**A target maximum zone-centre phonon frequency without LO shift among crystals of space group P3m1 that contain ruthenium**

Among 11 crystals of space group P3m1 that contain ruthenium, a crystal with a maximum zone-centre phonon frequency without LO shift of 262.08 cm⁻¹ within 5.00 cm⁻¹ is sought. The maximum zone-centre phonon frequency without LO shift is calculated for one candidate at a time, with PET-OMat-S in UPET 0.3.1. The table below lists the known mean atomic mass of each candidate.

| candidate | mean atomic mass (u) |
|---|---|
| CoPtRuSi6 | 58 |
| NiPd2RuSi2 | 71 |
| Ta2CrRuN4 | 71 |
| CuAgRu | 91 |
| Al3NiCuRu | 51 |
| CoRu6Mo3 | 95 |
| NiPtRu2 | 114 |
| CoNiRuSi6 | 43 |
| NiCuRu | 74 |
| Al4Pt2Ru2Mo | 88 |
| CoPdRuSi6 | 48 |

Among crystals of space group P3m1 that contain ruthenium, a higher mean atomic mass has mostly gone with a lower maximum zone-centre phonon frequency without LO shift in earlier results. The choice of candidate is guided by this.

For CuAgRu, the first candidate, a maximum zone-centre phonon frequency without LO shift of 221.40 cm⁻¹ is obtained. As the last value lies below the target, NiCuRu, with a lower mean atomic mass of 74 u, follows. It yields 260.04 cm⁻¹. This result is close enough to 262.08 cm⁻¹, and the crystal is taken as the one sought. In total, two runs were made.